At which biaxial strain in the (001) plane does the density of MgGeN2 (Pna2_1) come to 4.44 g/cm³, within 0.01 g/cm³? Calculations with PBE+D3(BJ), carried out in SIESTA, are used to answer this. A run may be performed at each of the settings -3, -2, -1 and 0 %, but at no other setting.

Starting at 0 %, the calculation gives 4.31 g/cm³. The result so far is too low, and since stretching a crystal usually lowers its density, the setting -2 % is the appropriate next step. It gives 4.44 g/cm³. This result is acceptable within the tolerance, which ends the search.